## Picking a crystal by its maximum zone-centre phonon frequency without LO shift from crystals that contain yttrium

Which of 12 crystals that contain yttrium has a maximum zone-centre phonon frequency without LO shift of 719.28 cm⁻¹, within 20.00 cm⁻¹? We calculate the maximum zone-centre phonon frequency without LO shift for one candidate at a time, with PBE in the unnamed code.

Here is the volume per atom of each candidate, as found in earlier calculations.

| candidate | volume per atom (Å³) |
|---|---|
| YHg (CsCl type) | 25.92 |
| YSc2Ga3N6 (Cm) | 11.68 |
| YAlGa2N4 (Pm) | 13.00 |
| YScAlBiO6 (R3) | 12.74 |
| KYS2 (R-3m) | 26.18 |
| YScAl2O6 (P2_1/c) | 11.54 |
| YScGaN3 (Imm2) | 12.16 |
| YScTa2O8 (C2) | 11.91 |
| YAl3N4 (Cmmm) | 10.15 |
| YAlO3 (cubic perovskite) | 10.24 |
| YAlIn2N4 (I4/mmm) | 12.52 |
| NaYZr2O6 (Amm2) | 14.26 |

Among crystals that contain yttrium, a larger volume per atom mostly goes with a lower maximum zone-centre phonon frequency without LO shift, according to earlier results. This helps us choose.

We start with YScGaN3. Its maximum zone-centre phonon frequency without LO shift comes out as 562.78 cm⁻¹.

The result is below the target, so we move to a smaller volume per atom. The crystal YAl3N4, at 10.15 Å³, gives 724.21 cm⁻¹.

That is close enough to the target of 719.28 cm⁻¹, so this crystal is the answer.